**Selecting from crystals of space group P-43m by minimum optical phonon frequency**

Question: which of 9 crystals of space group P-43m has a minimum optical phonon frequency of 273.9 cm⁻¹, within 8.0 cm⁻¹? The minimum optical phonon frequency is calculated for one candidate at a time with PET-MAD-S 1.6 in UPET 0.3.1. Known in advance for all candidates: the mean atomic mass.

```
candidate  mean atomic mass (u)
Al3InAs4                  61.93
Ge5C3                     49.90
B4PN3                     14.53
In4AsN3                   72.03
GeSn4C3                   72.94
Al4Sb3As                  68.52
Al4SbAs3                  56.81
Ta3SiGe4                 107.68
Si5C3                     22.06
```

Earlier results for crystals of space group P-43m show that a higher mean atomic mass mostly goes with a lower minimum optical phonon frequency. This guides the choice of the next candidate.

First run on Al4Sb3As: 64.5 cm⁻¹. Being below the target, this result points to a crystal with a lower mean atomic mass. Si5C3, whose mean atomic mass is 22.06 u, gives 275.1 cm⁻¹. This crystal is the one sought. Search complete.